**Search for a target density among crystals of space group P-6m2**

This search aims to identify, among 15 crystals of space group P-6m2, one whose density equals 3.15 g/cm³ within 0.20 g/cm³. The density of each candidate is computed individually with r2SCAN+D3(BJ) in VASP 6.6.1. Values of mean atomic mass, already available for each candidate, are as follows.

| candidate | mean atomic mass (u) |
|---|---|
| GaBSbN | 54.1 |
| NbWTe2Se2 | 115.0 |
| GaHgSeS | 95.3 |
| GeSiC2 | 31.2 |
| ReMoSe4 | 99.7 |
| ZnGeN2 | 41.5 |
| B6PN5 | 13.8 |
| GaTlS2 | 84.6 |
| GaInS2 | 62.2 |
| TiWSe2S2 | 75.6 |
| GaB2N3 | 22.2 |
| W2Se3S | 106.1 |
| B5SbN6 | 21.7 |
| Mo3SnS8 | 55.3 |
| YAl2B3N6 | 21.6 |

Earlier results show a trend for crystals of space group P-6m2: those with a higher mean atomic mass mostly have a higher density. Candidates are chosen with this in mind. The first crystal taken up is W2Se3S, and its density is found to be 8.87 g/cm³. Since the value exceeds the target, the next candidate should have a lower mean atomic mass. The calculation for B6PN5, whose mean atomic mass is 13.8 u, gives 2.25 g/cm³. From the last two results, a straight line gives a mean atomic mass of about 26.3 u as the estimate for the target. The candidate closest to it among those remaining is GaB2N3 (22.2 u), for which the calculation gives 3.38 g/cm³. The straight line defined by the two most recent results reaches the target at a mean atomic mass near 20.5 u. Accordingly, YAl2B3N6 is calculated next, its mean atomic mass of 21.6 u being the closest among those left. The result is 3.12 g/cm³. The crystal thus meets the target of 3.15 g/cm³, and the search concludes.